To identify the share of Sc replaced by Ti giving a lattice parameter a of 3.1200 Å (tolerance 0.0060 Å) for ScRu (CsCl type), we performed PBEsol calculations in VASP at several settings. Runs are available at 0, 33.3, 66.7 and 100 % and at no other settings.

The initial setting of 0 % results in 3.1687 Å. Since the first run was made at an extreme setting and the value obtained was too high, the remaining settings all lie on one side. Of these, 66.7 % is the next, and it gives 3.0830 Å. From the last two runs, a linear estimate puts the target at approximately 38 %. At 33.3 %, the closest available setting, the value is 3.1235 Å. As this falls within the tolerance, the search stops, having taken three runs in total.

A full record of the runs, in the order in which they were made, is given below.

| share replaced (%) | a (Å) |
|---|---|
| 0 | 3.1687 |
| 66.7 | 3.0830 |
| 33.3 | 3.1235 |